**Finding the biaxial strain in the (001) plane that sets the minimum direct gap of Li2BiAsF12 (P-1)**

This search looks for the biaxial strain in the (001) plane at which Li2BiAsF12 (P-1) has a minimum direct gap of 4.986 eV, within 0.007 eV. Each run uses B3LYP in the unnamed code. The input structures had been relaxed with PBE. Runs are available only at -0.8, 0, +0.8 and +1.6 %.

At 0 %, the first run gives 5.035 eV.

This lies above the target. A single run cannot show the trend, so the next run is at +0.8 %. The result is 5.005 eV.

A linear estimate from the last two runs puts the target near +1.31 %. The closest setting is +1.6 %, which gives 4.971 eV.

The settings +0.8 % and +1.6 % are neighbours. The target of 4.986 eV lies between their results. Neither result is within the tolerance. The closer one is +1.6 %, with 4.971 eV. A straight line between the two results reaches the target at about +1.25 %.